Using UPET and PET-OMAD-S, we sought the biaxial strain in the (0001) plane at which the mean nearest-neighbour distance of Cd5SeS4 (R3m) comes to 2.5353 Å, with a tolerance of 0.0006 Å. Runs are available only at -1, -0.5, 0, +0.5 and +1 %.

At 0 %, the starting value is 2.5322 Å.

+0.5 % is run next, because the value is too low and stretching a crystal usually moves its atoms apart. It gives 2.5350 Å. The target, 2.5353 Å, is met within tolerance, and the search ends.